Search among crystals of two elements for a target Young's modulus

We search 13 crystals of two elements for a Young's modulus of 179 GPa, within 10 GPa. Each candidate is calculated in turn with PET-OMAD-S in UPET.

The mean nearest-neighbour distance of each candidate is known from earlier calculations:

| candidate | mean nearest-neighbour distance (Å) |
|---|---|
| Ba2Si (Pnma) | 3.2870 |
| SiGe2 (I4_1/amd) | 2.4015 |
| ScTe (NiAs type) | 2.9077 |
| NbW2 (I4/mmm) | 2.7446 |
| HfNi2 (cubic Laves) | 2.5578 |
| MgSe (zinc blende) | 2.5706 |
| AgPt3 (Cu3Au type) | 2.7836 |
| WSi2 (I4/mmm) | 2.5934 |
| KNa3 (Fm-3m) | 3.8426 |
| Re5As4 (I4/m) | 2.4874 |
| LiMg (WC type) | 3.0742 |
| RbBi2 (cubic Laves) | 3.5578 |
| Cr3Si (Pm-3n) | 2.2986 |

Among crystals of two elements, earlier results link a larger mean nearest-neighbour distance to a lower Young's modulus in most cases. We use this to choose.

The first candidate is HfNi2. Its Young's modulus comes out at 209 GPa. The value is above the target, so we pick a larger mean nearest-neighbour distance. WSi2 has 2.5934 Å and gives 401 GPa. The result for WSi2 moved away from the target, against the rule of thumb. The mean nearest-neighbour distance is not all that counts. The search continues. To bring the value down, a crystal with a larger mean nearest-neighbour distance is chosen. This is Ba2Si (3.2870 Å), which gives 34 GPa. The linear estimate for the mean nearest-neighbour distance is about 3.0130 Å. LiMg comes closest among the remaining candidates, at 3.0742 Å. Result: 31 GPa. LiMg did not follow the expected trend. Its result moved away from the target, so the mean nearest-neighbour distance does not explain everything. The search continues. To bring the value up, a crystal with a smaller mean nearest-neighbour distance is chosen. This is NbW2 (2.7446 Å), which gives 242 GPa. A straight line through the last two results puts the target at a mean nearest-neighbour distance of about 2.8430 Å. Of those left, AgPt3 is nearest, with 2.7836 Å. It gives 177 GPa. That is within the tolerance, so this crystal is the one sought. The search took six runs.